Target: a density of 5.33 g/cm³ for Ga2BiSb (I-42d), within 0.06 g/cm³. I vary the share of Ga replaced by Al and calculate with PBE, using VASP 6.6.1. Runs are possible at 0, 25, 50, 75 and 100 % only.

At 50 % the result is 5.59 g/cm³. That is above the target. I cannot yet tell the direction, so I run 100 % as well. Result: 5.04 g/cm³. A straight line through the last two runs reaches the target at about 74 %. The nearest setting available is 75 %, which gives 5.31 g/cm³. This is close enough to 5.33 g/cm³. The search ends after three runs.